RbC8 (Fddd): setting the mean nearest-neighbour distance by strain along [010] under uniaxial stress

Our goal here: a mean nearest-neighbour distance of 1.6240 Å for RbC8 (Fddd), within 0.0009 Å, by choosing the right strain along [010] under uniaxial stress. All runs are done with PET-OMAD-S in UPET 0.3.1. Calculations are limited to this set: -1.2, 0, +1.2 and +2.4 %.

We start at 0 % and get 1.6210 Å. We know that stretching a crystal usually moves its atoms apart. With the current value too low, that points towards +2.4 %, and the run there gives 1.6268 Å. Fitting a straight line to the last two points gives about +1.2 %. The closest setting we can use is +1.2 %, with a result of 1.6242 Å. That falls within the tolerance, so the search is finished.